Calculations with PBEsol, carried out in Quantum ESPRESSO 7.5, are used to find the shear strain between [001] and [100] that brings the phonon-limited electron mobility at 300 K of MgH2 (rutile) to 108.88 cm²/(V s), within 4.00 cm²/(V s). Mobilities combine HSE06 bands (VASP) with GGA electron–phonon couplings (Quantum ESPRESSO). Runs exist for 0, +2.25, +4.5 and +6.75 % only.

The search begins at 0 %, with a result of 170.33 cm²/(V s). Too high a value at the very first setting, which lies at one end of the range, leaves settings on one side only. Of these, +2.25 % is tried next and gives 144.15 cm²/(V s).

On a straight line through the previous two results the target falls at about +5.3 %. Running at +4.5 %, the nearest setting, gives 108.73 cm²/(V s). The search is complete after three runs, since the result lies within the tolerance.